## What biaxial strain in the (0001) plane gives Ca3VAs2C (P-6m2) the wanted volume per atom

I want the biaxial strain in the (0001) plane at which Ca3VAs2C (P-6m2) has a volume per atom of 22.319 Å³, to within 0.040 Å³. The runs are PBEsol calculations in Quantum ESPRESSO. My calculations are restricted to 0, +1, +2 and +3 %, so the answer has to come from those runs.

At 0 % the first run gives 21.480 Å³. The last result is too low, and stretching a crystal usually gives it more volume. I therefore chose +2 % as the next setting. Result: 22.039 Å³. Taking the last two points as a straight line puts the target at roughly +3.0 %, so I go to +3 %, the nearest setting. It gives 22.337 Å³. Close enough to 22.319 Å³. I stop the search after three runs.